Search for the biaxial strain in the (100) plane that gives ScAlN2 (Pna2_1) the wanted volume per atom

At which biaxial strain in the (100) plane does the volume per atom of ScAlN2 (Pna2_1) reach 11.894 Å³, within 0.010 Å³? This was determined with PBEsol calculations in VASP 6.6.1. Runs are restricted to -2.25, -1.5, -0.75 and 0 %.

Starting at 0 %, the calculation yields 11.959 Å³.
Because stretching a crystal usually gives it more volume, a result that is too high points to −1.5 % as the next setting. That run gives 11.816 Å³.
Joining the last two runs by a straight line gives an estimate of about −0.68 %, and the closest setting that can be used, −0.75 %, gives 11.889 Å³.
That is close enough to 11.894 Å³, and the search concludes after three runs.